Search for a target ionisation energy among films that contain cadmium

The aim is to find, among 11 films that contain cadmium, one with an ionisation energy of 5.70 eV to within 0.05 eV. Candidates are calculated one after another using HSE06@PBE in GPAW. The geometries come from an earlier relaxation with PBEsol. The following table lists the band gap of each candidate, known from earlier calculations.

```json
[
  {"candidate": "Zn3CdO4(11-20)", "crystal structure": "P3m1", "film": "4.9 Å", "band gap (eV)": 2.88},
  {"candidate": "Na2CdSnS4(001)", "crystal structure": "I-42m", "film": "9.9 Å", "band gap (eV)": 1.28},
  {"candidate": "MgCd3Se2S2(010)", "crystal structure": "Cm", "film": "4.2 Å", "band gap (eV)": 3.19},
  {"candidate": "ZnBe2CdTe3Se(010)", "crystal structure": "Cm", "film": "4.1 Å", "band gap (eV)": 3.45},
  {"candidate": "CdPb3Te4(100)", "crystal structure": "C2/m", "film": "14.6 Å", "band gap (eV)": 1.15},
  {"candidate": "Zn2CdTe3(100)", "crystal structure": "I-4m2", "film": "6.6 Å", "band gap (eV)": 2.17},
  {"candidate": "Mg2CdO3(010)", "crystal structure": "Immm", "film": "4.4 Å", "band gap (eV)": 3.23},
  {"candidate": "MgCd2O3(11-20)", "crystal structure": "P3m1", "film": "5.1 Å", "band gap (eV)": 2.54},
  {"candidate": "ZnCdHgTe3(100)", "crystal structure": "Imm2", "film": "6.7 Å", "band gap (eV)": 1.87},
  {"candidate": "Cd4AsPCl2(11-20)", "crystal structure": "–", "film": "9 Å, As at the surface", "band gap (eV)": 1.59},
  {"candidate": "Cd3Te2Se(100)", "crystal structure": "I-4m2", "film": "4.5 Å", "band gap (eV)": 2.51}
]
```

Earlier results for films that contain cadmium show that those with a larger band gap mostly have a higher ionisation energy, and this guides the choice.

The search starts with Zn2CdTe3(100), whose ionisation energy is found to be 5.61 eV.

Too low a result leads to MgCd2O3(11-20), a candidate with a larger band gap (2.54 eV). The calculation gives 6.75 eV.

This is too high, so a crystal with a smaller band gap comes next: Cd3Te2Se(100), whose band gap is 2.51 eV. It gives 5.81 eV.

The search ended without a match. Based on the results gathered and the rule that guided the search, the wanted crystal was expected to have a band gap between 2.17 eV and 2.51 eV, yet none of the untried candidates fell within that range. The closest result was that of Zn2CdTe3(100), at 5.61 eV.